For 15 crystals of space group Im-3m, a Young's modulus of 188.71 GPa is sought, within 10.00 GPa. One candidate at a time is calculated, using PBEsol in the unnamed code. Earlier work provides mean nearest-neighbour distance for each candidate, as listed in the following table.

| candidate | mean nearest-neighbour distance (Å) |
|---|---|
| Rb4Br3Cl | 3.4913 |
| K4Br3Cl | 3.3684 |
| Mn3AlCo4 | 2.4326 |
| InNi4Ge3 | 2.5779 |
| Th4AsP3 | 3.0593 |
| YSc3Cu4 | 2.8285 |
| Cs4Br3Cl | 3.6404 |
| Ta3Mo5 | 2.7528 |
| Ba4Zr3HfO12 | 2.2580 |
| Fe4Co3Pd | 2.4747 |
| V7Pt | 2.5705 |
| Ti3W5 | 2.7202 |
| LiMg4B3N6 | 1.6660 |
| Ti3Mo5 | 2.7047 |
| Al4CoNi3 | 2.4724 |

The choice is guided by earlier results for crystals of space group Im-3m. In these, a larger mean nearest-neighbour distance mostly went with a lower Young's modulus.

The first choice is YSc3Cu4, with a result of 107.35 GPa. Too low a value is found. Next comes Mn3AlCo4, whose mean nearest-neighbour distance is smaller, at 2.4326 Å. The result is 301.39 GPa. From a straight line through the last two results, about 2.6625 Å is expected for the mean nearest-neighbour distance. Ti3Mo5 is nearest among those left, with 2.7047 Å. It gives 79.54 GPa. By a linear estimate, a mean nearest-neighbour distance of about 2.5708 Å is needed. The closest remaining candidate is V7Pt (2.5705 Å). The result is 195.65 GPa. This is the crystal that was looked for, and the search ends.